Among 14 crystals of space group Pm that contain nitrogen, the aim is to find a crystal with an effective electron mass of 0.346 mₑ, within 0.010 mₑ. The calculations use GLLB-SC in GPAW and treat one candidate at a time. The crystal structures had been relaxed with PBE before these calculations.

Values of the band gap for all candidates come from earlier calculations and are shown here.

```
candidate     band gap (eV)
SiGePbN4              1.389
ScGa2BN4              3.572
Si3Ge3N8              4.919
Sc4Ga3BN8             3.314
SiGe3Sn2N8            2.517
Hf3Si3N8              4.013
Ga3AlN4               3.623
HfSi2Ge2SnN8          3.205
HfSiGeSn3N8           2.259
Si5GeN8               6.080
ZrSi5N8               4.608
AlIn3N4               1.033
Hf2GeSn3N8            1.969
Al2GaInN4             2.834
```

In earlier results for crystals of space group Pm that contain nitrogen, a larger effective electron mass is mostly found together with a larger band gap. This helps in picking the next candidate.

1. The first candidate is HfSi2Ge2SnN8, and its effective electron mass comes out as 0.327 mₑ.
2. The result lies below the target. The next candidate therefore has a larger band gap: Sc4Ga3BN8, at 3.314 eV, which gives 0.344 mₑ.

With this, the search has found the crystal it was looking for after two runs.